Which of 10 crystals of three elements has an effective hole mass of 0.328 mₑ, within 0.050 mₑ? The effective hole mass is calculated with PBE in VASP, one candidate at a time.

For each candidate, the table lists the minimum direct gap obtained in earlier calculations.

| candidate | minimum direct gap (eV) |
|---|---|
| Li3PTe4 (I-42m) | 1.0 |
| Sc6InN7 (Immm) | 0.5 |
| Si3Ge3N8 (Imm2) | 2.1 |
| Li6I3N (I4/m) | 2.6 |
| GaIn3P4 (P-43m) | 0.6 |
| Mg4PdO6 (R-3c) | 2.0 |
| ScGa3O6 (P-3m1) | 2.2 |
| BaBrF (P4/nmm) | 4.9 |
| KNbS3 (R3m) | 1.4 |
| InB2P3 (R3) | 0.7 |

Earlier results for crystals of three elements show that those with a larger minimum direct gap mostly have a larger effective hole mass. This guides the choice of candidates.

The first candidate is Mg4PdO6. Its effective hole mass comes out as 2.966 mₑ.

Since the value exceeds the target, we turn to a crystal with a smaller minimum direct gap, GaIn3P4 (0.6 eV). Its result is 0.127 mₑ.

A linear estimate places the target near a minimum direct gap of 0.7 eV. The next candidate is InB2P3 (0.7 eV), the closest of those remaining, with a result of 0.344 mₑ.

Its result lies within the tolerance, so this is the crystal that was looked for.